The aim is to find, among 11 crystals that contain cobalt, one whose mean nearest-neighbour distance equals 2.3860 Å within 0.0200 Å. Candidates are calculated one at a time with LDA, using GPAW 26.7.0.

The mean atomic mass of each candidate is already known and is listed below.

| candidate | structure | mean atomic mass (u) |
|---|---|---|
| TaCoSi | half-Heusler | 89.3 |
| CoMo | CsCl type | 77.4 |
| BaSr2Co3O6 | C2 | 48.8 |
| Fe2CoNi | P4/mmm | 57.3 |
| Al4CoOs3 | Im-3m | 92.2 |
| CoNi3Si8 | C2/m | 38.3 |
| MnCo2 | CdI2 type | 57.6 |
| Mn2Co4GeSb | R-3m | 67.5 |
| HfInFeCo | F-43m | 102.0 |
| LaCoO3 | R-3c | 49.2 |
| TaCo2 | cubic Laves | 99.6 |

Earlier results for crystals that contain cobalt link a higher mean atomic mass to a larger mean nearest-neighbour distance in most cases, and the candidates are chosen accordingly. For CoNi3Si8, the first candidate, the mean nearest-neighbour distance comes out as 2.2877 Å. This is below the target, so a crystal with a higher mean atomic mass is next: BaSr2Co3O6, with 48.8 u. It gives 2.0049 Å. Against the rule of thumb, BaSr2Co3O6 leads away from the target, indicating that the mean atomic mass alone does not decide the result. We continue the search. Being below the target, the result calls for a higher mean atomic mass. The next candidate, TaCoSi at 89.3 u, gives 2.3972 Å. The search is thus complete after three runs, with this crystal as the result.